Here 12 crystals that contain aluminium are screened for an effective hole mass of 0.263 mₑ, with a tolerance of 0.020 mₑ, by calculating one candidate after the other with HISS in the unnamed code. The candidates and their band gaps, as obtained in earlier calculations, are as follows:

```
candidate       structure  band gap (eV)
Al2Ga4P3N3           P3m1           0.56
Sc2Al2InN5           C2/m           3.67
Zn2AlAuTe4          I-42m           2.09
Al2GaIn2P5            R3m           2.22
Al2GaIn2N5            R3m           2.74
Al2Cu2SeS3             C2           3.48
Al2GaCd3Bi3Te3         Cm           0.55
Zn2AlAgTe4          I-42m           2.42
Al2GaInB2Sb6           C2           0.63
Li3AlGa2O6          P-31m           7.77
Al2GaIn2Sb5           R3m           0.92
Al6SbAs4P            P3m1           1.46
```

Since earlier results for crystals that contain aluminium show that a larger band gap mostly comes with a larger effective hole mass, that relation is used to decide which candidate to try. First up is Li3AlGa2O6, with a result of 1.129 mₑ. Being too high, this calls for a candidate with a band gap that is smaller. Zn2AlAuTe4, at 2.09 eV, gives 0.321 mₑ. A straight line through the last two results puts the target at a band gap of about 1.68 eV. Of the remaining candidates, Al6SbAs4P comes closest at 1.46 eV, and it gives 0.292 mₑ. A linear estimate from the last two results points to a band gap of roughly 0.83 eV. The nearest remaining crystal is Al2GaIn2Sb5 (0.92 eV), and its result is 0.144 mₑ. Going by the results so far and the rule that guided the search, the crystal we want should have a band gap somewhere between 0.92 eV and 1.46 eV, but none of the candidates still untried falls in that range. The closest result came from Al6SbAs4P, at 0.292 mₑ, so this is where the search ends after four runs.